Finding the strain along [001] under uniaxial stress that gives ScGeSbSe4 (I-4m2) a desired density

We want to find the strain along [001] under uniaxial stress at which ScGeSbSe4 (I-4m2) has a density of 5.585 g/cm³, to within 0.010 g/cm³, using PBEsol calculations in the unnamed plane-wave code. Calculations are available only at the following settings: -2.4, -1.2, 0, +1.2 and +2.4 %.

A first calculation at 0 % yields 5.464 g/cm³. The value so far is too low. Since stretching a crystal usually lowers its density, the next setting to try is -2.4 %, which gives 5.579 g/cm³. This is within the tolerance, so the search ends here after two runs.